We want the thickness of a film with (110) faces that brings the minimum direct gap of ZnO (zinc blende) to 1.169 eV, give or take 0.020 eV. Calculations with PBE, run in the unnamed plane-wave code, are used to find it. The set-up allows 4.9, 6.5, 8.2 and 9.8 Å only, so any answer has to come from one of these.

A first calculation at 4.9 Å comes out at 1.514 eV.
As the opening run used the end-most setting and the result was too high, the search can only go one way from here. 8.2 Å gave 1.244 eV.
The value moved towards the target without reaching it, so we go further, to 9.8 Å, and get 1.160 eV.
That is within the tolerance of the target, so the search stops here after three runs.